Here we ask which of 12 crystals of space group I-4 comes within 0.600 Å³ of a volume per atom of 26.287 Å³. Calculations with PET-OMat-S in UPET are run for one candidate after another. We already know the mean atomic mass of all candidates, as the following table shows.

| candidate | mean atomic mass (u) |
|---|---|
| MgSi2GeAs4 | 56.60 |
| MnGa2S4 | 46.09 |
| SnC5N8 | 20.77 |
| Li2InBS4 | 33.47 |
| ZrSi4GeN8 | 27.73 |
| LiIn2CuSe4 | 77.00 |
| MgCdGe2As4 | 72.71 |
| HfSi4GeN8 | 33.97 |
| Sc2AlGaN4 | 30.33 |
| TiSi4GeN8 | 24.64 |
| CdCuGe2P4 | 55.64 |
| Zr2HfSiO8 | 43.08 |

Among crystals of space group I-4, a higher mean atomic mass usually goes with a larger volume per atom, according to earlier results. This helps us decide which candidate to try next. The search opens with Sc2AlGaN4, whose calculated volume per atom is 12.845 Å³. That is too low, so next we take a crystal with a higher mean atomic mass: MgCdGe2As4, whose mean atomic mass is 72.71 u. It gives 25.950 Å³. This is the crystal that meets the target, found after two runs.